Finding the biaxial strain in the (100) plane that gives CaTiSiO5 (C2/c) the wanted band gap

The aim here is to find the biaxial strain in the (100) plane at which CaTiSiO5 (C2/c) has a band gap of 2.83 eV, within 0.02 eV. The calculations use PBEsol in GPAW. Keep in mind that results exist only at 0, +1.5, +3 and +4.5 %.

The search begins at +3 %, with a result of 2.87 eV. The target is lower than that, but one point isn't enough to know which way to go. A run at +4.5 % gives 2.77 eV. Between the neighbouring settings +3 % and +4.5 % the result passes the target of 2.83 eV, but both miss it by more than the tolerance. So no setting fits. The closest one is +3 %, with 2.87 eV, and a straight line between the two results crosses the target at about +3.6 %.